The task is to bring the density of TaNbC2 (C2/m) to 11.39 g/cm³, within 0.20 g/cm³, by changing the share of Ta replaced by V. Each run is a PET-OMAD-S calculation in UPET 0.3.1. The available settings are 0, 33.3, 66.7 and 100 %. Runs at any other setting are not possible.

The first setting is 100 %. It gives 7.02 g/cm³. The first run used the setting at one end of the range, and its result was too low. Only settings on one side remain. The next run uses 66.7 % and gives 8.50 g/cm³. We draw a straight line through the last two results. It meets the target near 2 %. We run at 0 %, the closest setting, and get 11.25 g/cm³. That is within the tolerance, so the search stops here.